### A screen of crystals that contain copper by minimum direct gap

The question addressed here is which of 16 crystals that contain copper reaches a minimum direct gap of 1.35 eV, allowing a deviation of 0.10 eV. Candidates were calculated singly with PBEsol+U in VASP. Values of the mean nearest-neighbour distance from earlier calculations are available for all candidates and are shown in the table.

```json
[
  {"candidate": "HfZnCu2S4", "structure": "I-42m", "mean nearest-neighbour distance (Å)": 2.2997},
  {"candidate": "AlGaCu2Te4", "structure": "I-4", "mean nearest-neighbour distance (Å)": 2.5740},
  {"candidate": "CdCu2SnO4", "structure": "C2/m", "mean nearest-neighbour distance (Å)": 1.8996},
  {"candidate": "Cu2ZnSnSe4", "structure": "I-4", "mean nearest-neighbour distance (Å)": 2.4202},
  {"candidate": "VCu3Se4", "structure": "P-43m", "mean nearest-neighbour distance (Å)": 2.3559},
  {"candidate": "VCu3Te4", "structure": "P-43m", "mean nearest-neighbour distance (Å)": 2.5429},
  {"candidate": "CuI", "structure": "zinc blende", "mean nearest-neighbour distance (Å)": 2.5829},
  {"candidate": "AlGaCu2O4", "structure": "C2/m", "mean nearest-neighbour distance (Å)": 1.8561},
  {"candidate": "ScAlCu2O4", "structure": "C2/m", "mean nearest-neighbour distance (Å)": 1.8580},
  {"candidate": "LaCuO2", "structure": "R-3m", "mean nearest-neighbour distance (Å)": 1.9439},
  {"candidate": "CuCl", "structure": "wurtzite", "mean nearest-neighbour distance (Å)": 2.2916},
  {"candidate": "GaCuSe2", "structure": "I-42d", "mean nearest-neighbour distance (Å)": 2.4011},
  {"candidate": "InCuO2", "structure": "P6_3/mmc", "mean nearest-neighbour distance (Å)": 1.9064},
  {"candidate": "YCuO2", "structure": "P6_3/mmc", "mean nearest-neighbour distance (Å)": 1.9088},
  {"candidate": "CuScO2", "structure": "R-3m", "mean nearest-neighbour distance (Å)": 1.8813},
  {"candidate": "LaCu2BiSe2O2", "structure": "P4mm", "mean nearest-neighbour distance (Å)": 2.4001}
]
```

In earlier results for crystals that contain copper, crystals with a larger mean nearest-neighbour distance have mostly shown a smaller minimum direct gap. This observation is used to choose among the candidates.

1. The first candidate is CuCl, whose minimum direct gap comes out as 2.05 eV.
2. The value lies above the target. VCu3Te4, whose mean nearest-neighbour distance is larger at 2.5429 Å, is therefore calculated next and gives 0.85 eV.
3. The last two results define a straight line. It reaches the target at a mean nearest-neighbour distance of about 2.4382 Å. Among those left, Cu2ZnSnSe4 is closest, at 2.4202 Å, and gives 0.21 eV.
4. The result for Cu2ZnSnSe4 does not follow the expected trend and moves away from the target. The mean nearest-neighbour distance is therefore only a partial guide, and further candidates are considered. To raise the result, a candidate with a smaller mean nearest-neighbour distance is needed. HfZnCu2S4, at 2.2997 Å, gives 1.58 eV.
5. Linear estimate from the last two points: target at a mean nearest-neighbour distance of about 2.3199 Å. Closest remaining candidate: VCu3Se4, at 2.3559 Å. Result: 1.40 eV.

Since the value is within the tolerance, this crystal is identified as the one sought, and no further candidates need to be examined.